Which of the films that contain germanium meets a set minimum direct gap

We search 12 films that contain germanium for one with a minimum direct gap of 2.3 eV, within 0.1 eV, computing candidates one by one with PBEsol in GPAW 26.7.0. Below, each candidate is listed with its mean nearest-neighbour distance from earlier calculations.

```
candidate          crystal structure    film  mean nearest-neighbour distance (Å)
HfGeO4(001)                     P2/c   4.9 Å                               1.9082
Si6Ge3C(010)                      Cm   7.5 Å                               2.1947
GeSnTeSe(010)                     Cm   4.2 Å                               2.6894
ZnGeN2(010)                   Pna2_1  16.0 Å                               1.8862
Ge2SnTe2Se(11-20)               P3m1   8.3 Å                               2.7077
SnGeSiC(11-20)                  P3m1   7.4 Å                               2.0500
Ge2TeS(010)                       Cm  10.0 Å                               2.5091
MgGeO3(100)                     Pnma   5.1 Å                               1.8666
BeGeAs2(11-20)                  P3m1   7.6 Å                               2.2621
Si2Ge3C(010)                      Cm   3.6 Å                               2.0142
Hf2NiPtGe2(11-20)                R3m   4.2 Å                               2.4547
TaGe2Sb(11-20)                   R3m   3.7 Å                               2.5095
```

The choice is guided by earlier results for films that contain germanium: where the mean nearest-neighbour distance is larger, the minimum direct gap is mostly smaller. First up is TaGe2Sb(11-20): 0.6 eV. The value lies below the target. Next is MgGeO3(100), whose mean nearest-neighbour distance of 1.8666 Å is smaller, and it gives 2.3 eV. The search is therefore over: this crystal meets 2.3 eV.